# Effective electron mass across crystals that contain silicon: search for a target value

This search goes through 8 crystals that contain silicon, calculating the effective electron mass of each in turn with MS1 in VASP, until one reaches 0.363 mₑ within 0.008 mₑ.

Listed below is the band gap for each candidate, taken from earlier calculations.

| candidate | structure | band gap (eV) |
|---|---|---|
| Ca6SiSnO2 | Fm-3m | 0.3 |
| Sr6Si2SO | C2/m | 1.1 |
| Cd2SiGeP4 | I-4 | 1.8 |
| Be2SiSnSb2As2 | P1 | 0.4 |
| SiGe3N4O2 | P1 | 3.8 |
| SiS2 | I-42d | 3.9 |
| Sr3SiO | Imma | 0.6 |
| Be2SiSnAs4 | I-4 | 1.0 |

Guiding the choice is a trend from earlier results for crystals that contain silicon: those with a larger band gap mostly have a larger effective electron mass.

1. Starting with Sr6Si2SO gives 0.319 mₑ.
2. With the value too low, SiGe3N4O2 is tried next for its larger band gap of 3.8 eV. Result: 0.366 mₑ.

With a result matching 0.363 mₑ, this crystal is the one looked for. It took two runs.